Among 11 crystals that contain bismuth, I searched for the one whose band gap is 1.785 eV, with a tolerance of 0.100 eV. I calculated the band gap for each candidate in turn using SCAN+rVV10 in VASP. For every candidate the mean atomic mass was known beforehand, as shown in the table.

```
candidate	structure	mean atomic mass (u)
GaBiSeO6	P312	50
In2Bi2Te3S3	Pm	113
In2BiSb	P-4m2	140
Bi2Se3	R3m	131
In2BiP	P-4m2	117
In2Bi2Te5S	Pm	132
GaBiTeO6	P312	56
In2BiAs	P-4m2	128
GaWBiO6	P312	62
GaBiSO6	P312	45
Bi4Te4SO	P2/m	139
```

For crystals that contain bismuth, earlier results suggest that the band gap is mostly smaller when the mean atomic mass is higher. I used this rule to pick candidates.

1. For In2BiP, the first candidate, I got a band gap of 0.000 eV.
2. The value was too low. I therefore picked GaBiSeO6, with a lower mean atomic mass of 50 u, and got 1.871 eV.

I reached the target with GaBiSeO6 at 1.871 eV, after two runs.